**Candidates from crystals of space group P3m1 that contain iodine for a given lattice parameter a**

Question: which of 12 crystals of space group P3m1 that contain iodine has a lattice parameter a of 4.1161 Å, within 0.0200 Å? The lattice parameter a is calculated for one candidate at a time, with rVV10 in the unnamed code. The mean atomic mass, already known, is listed for each candidate:

```
candidate  mean atomic mass (u)
Mn2PI                        67
Ga2BiI                      119
Ga2PI                        74
AsTeI                       110
CdI2                        122
BiTeI                       154
SbTeI                       125
Ge3I5Br                     104
Ga2AsI                       85
PTeI                         95
Sn3I5Br                     119
PbI2                        154
```

Choice of candidate uses a trend from earlier results: among crystals of space group P3m1 that contain iodine, those with a higher mean atomic mass mostly have a larger lattice parameter a.

Beginning with PTeI gives 4.0134 Å. To bring the value up, AsTeI is chosen (mean atomic mass 110 u, higher). Result: 4.1315 Å. Match found. The search ends with this crystal.